At what pressure is the lattice parameter c of ZrTiO4 (P-4m2) equal to 5.230 Å, within 0.007 Å? PBE calculations in VASP 6.6.1 give the answer. Runs are possible only at the following settings: 0, 2, 4 and 8 GPa.

First run: 0 GPa, result 5.273 Å.

2 GPa comes next, because pressure usually shortens the lattice parameters and the value so far is too high. It gives 5.231 Å. Close enough to the target. Search finished after two runs.